The task is to find the pressure at which the density of Si2GeN4 (Pm) reaches 4.06 g/cm³, within 0.01 g/cm³. We answer this with PET-OMAD-S calculations in UPET. Calculations are available only at the following settings: 0, 1.5, 3, 4.5 and 6 GPa.

Our first setting is 4.5 GPa. The result is 4.03 g/cm³.

The current value is too low. Since pressure raises the density, the next setting has to lie on the side that corrects this, which is 6 GPa. It gives 4.06 g/cm³.

The result is within the tolerance, which ends the search.